The question here is which of 17 crystals that contain gallium has a static permittivity of 7.6, within 0.2. The static permittivity is calculated with r2SCAN+D4 in the unnamed plane-wave code, for one candidate at a time.

The table below gives the band gap of every candidate, taken from earlier calculations.

```json
[
  {"candidate": "GaN (zinc blende)", "band gap (eV)": 2.24},
  {"candidate": "MgAlGaSe4 (I-4)", "band gap (eV)": 2.97},
  {"candidate": "GaS (Pnnm)", "band gap (eV)": 2.28},
  {"candidate": "MgGaInO4 (Imma)", "band gap (eV)": 2.98},
  {"candidate": "Al4GaAsP4 (R3m)", "band gap (eV)": 1.72},
  {"candidate": "AgGaS2 (I-42d)", "band gap (eV)": 1.61},
  {"candidate": "AlGaTeS2 (Cc)", "band gap (eV)": 2.41},
  {"candidate": "GaN (wurtzite)", "band gap (eV)": 2.42},
  {"candidate": "AlGa3As2P2 (Cm)", "band gap (eV)": 1.72},
  {"candidate": "GaSe (Pnnm)", "band gap (eV)": 1.61},
  {"candidate": "LiGaS2 (I-42d)", "band gap (eV)": 3.68},
  {"candidate": "Ga4CN2O (I-42m)", "band gap (eV)": 2.04},
  {"candidate": "LiGaSeS (I2_12_12_1)", "band gap (eV)": 3.20},
  {"candidate": "Ga2BP3 (Imm2)", "band gap (eV)": 1.03},
  {"candidate": "AlGaTe5 (I-4)", "band gap (eV)": 1.48},
  {"candidate": "Ga2SiS (I-42d)", "band gap (eV)": 1.70},
  {"candidate": "MgZnGaAgS4 (I-4)", "band gap (eV)": 2.46}
]
```

Earlier results for crystals that contain gallium show that those with a larger band gap mostly have a lower static permittivity. This guides the choice among the candidates.

For the first candidate, AgGaS2, the static permittivity is found to be 8.9. This is too high, so a crystal with a larger band gap comes next: Ga4CN2O, whose band gap is 2.04 eV. It gives 11.2. With Ga4CN2O the result moves away from the target rather than towards it. The band gap is thus not all that matters, though it still guides the further search. As the last result is too high, we move to MgGaInO4, whose band gap is larger at 2.98 eV, and obtain 9.8. Since the result exceeds the target, we turn to a larger band gap and take LiGaS2, with 3.68 eV, which gives 7.3. This is too low, so a crystal with a smaller band gap comes next: LiGaSeS, whose band gap is 3.20 eV. It gives 7.7. The value lies within the tolerance, so this is the crystal the search was meant to find.